## A crystal with the wanted Fermi velocity among crystals of the NiAs type

The task here is to pick out, from 12 crystals of the NiAs type, one with a Fermi velocity of 4.055 ×10⁵ m/s to within 0.200 ×10⁵ m/s. The Fermi velocity is calculated one crystal after another, using PBEsol in FLEUR. Structures: relaxed earlier with PBE, then used as they were. The mean atomic mass is already known for each candidate:

| candidate | mean atomic mass (u) |
|---|---|
| TiAs | 61.4 |
| FeSi | 42.0 |
| CuSn | 91.1 |
| CrAs | 63.5 |
| VN | 32.5 |
| TiGe | 60.2 |
| InAs | 94.9 |
| NiSe | 68.8 |
| TaGe | 126.8 |
| PdS | 69.2 |
| TiTe | 87.7 |
| CoSn | 88.8 |

Guide for the choice: in earlier results for crystals of the NiAs type, those with a higher mean atomic mass mostly also have a higher Fermi velocity. Starting with VN, the calculated Fermi velocity is 2.675 ×10⁵ m/s. That's too low, so next is a crystal with a higher mean atomic mass: FeSi, at 42.0 u. It gives 3.593 ×10⁵ m/s. Too low. Going to a higher mean atomic mass, I picked TiAs (61.4 u), which gives 2.609 ×10⁵ m/s. With TiAs, the result moved off target despite its mean atomic mass. The search goes on. Since the value is below the target, I choose NiSe, whose mean atomic mass is higher at 68.8 u. Its result is 3.959 ×10⁵ m/s. That matches the target of 4.055 ×10⁵ m/s, and the search is done after four runs.